The target is a maximum zone-centre phonon frequency without LO shift of 328.0 cm⁻¹, within 30.0 cm⁻¹. There are 8 crystals of space group P2_1/m to choose from. Each is calculated in turn with PBE in VASP.

All candidates have a known mean atomic mass. The table gives these values.

```
candidate  mean atomic mass (u)
HfSnO4                    60.20
WMoSi4                    65.36
BSbO3                     36.11
HfTiO4                    48.39
LaSbO3                    61.73
LaBO3                     39.54
Li4H3ClO3                 10.38
LaLuS3                    82.01
```

We choose candidates using a trend in earlier results for crystals of space group P2_1/m. In these, the maximum zone-centre phonon frequency without LO shift is mostly lower when the mean atomic mass is higher. We start with HfSnO4, which gives 664.5 cm⁻¹. Too high. A crystal with a higher mean atomic mass is next. WMoSi4 has 65.36 u and gives 427.0 cm⁻¹. The value exceeds the target. LaLuS3, whose mean atomic mass is higher at 82.01 u, is calculated next. It gives 328.3 cm⁻¹. The result is close enough to the target of 328.0 cm⁻¹. This crystal is the answer, found after three runs.